**Screening crystals of three elements for a target band gap**

Calculations with WC in FLEUR were made, one candidate at a time, to find which of 9 crystals of three elements reached a band gap of 2.14 eV, within 0.10 eV. Prior to these calculations, PBEsol had been used to relax the crystal structures.

The search made use of the mean atomic mass, known for every candidate, as listed in the following table.

| candidate | structure | mean atomic mass (u) |
|---|---|---|
| TaNbP2 | Pc | 84 |
| TaNbMo2 | Heusler | 116 |
| Ti2TaC2 | P6_3/mmc | 60 |
| ZnBeTe2 | P-4m2 | 82 |
| Na2BrCl | P4/mmm | 40 |
| CuScO2 | R-3m | 35 |
| AlInP2 | R3m | 51 |
| MgZnS2 | P-4m2 | 38 |
| ZrSnO4 | Cmmm | 46 |

In selecting candidates, I relied on the trend found earlier for crystals of three elements: those with a higher mean atomic mass mostly showed a smaller band gap.

The calculation for Ti2TaC2, the first candidate, gave 0.00 eV. This was too low, so a crystal with a lower mean atomic mass was tried next: CuScO2, with a mean atomic mass of 35 u. It gave 2.19 eV. It was thus the crystal the search had aimed at, and no further candidates were examined.